**Search for the strain along [100] under uniaxial stress that gives ZrTa2C3 (I4/mmm) the wanted density**

For ZrTa2C3 (I4/mmm), the strain along [100] under uniaxial stress was sought at which the calculated density equals 11.519 g/cm³ within 0.010 g/cm³. All runs used r2SCAN in VASP. Runs are restricted to -2.4, -1.2, 0, +1.2 and +2.4 %.

Starting at 0 %, the calculation yields 11.563 g/cm³. So far the result is too high, and stretching a crystal usually lowers its density. The search therefore moves to +2.4 %, where the value is 11.418 g/cm³.

From a straight line through the two most recent results, the target should be met at roughly +0.7 %. At +1.2 %, the nearest available setting, the result is 11.490 g/cm³. The settings 0 % and +1.2 % are neighbours among those available, and the target of 11.519 g/cm³ lies between their results. Neither result is within the tolerance, however. The closer of the two is +1.2 %, with 11.490 g/cm³, and a straight line between the two results reaches 11.519 g/cm³ at about +0.7 %.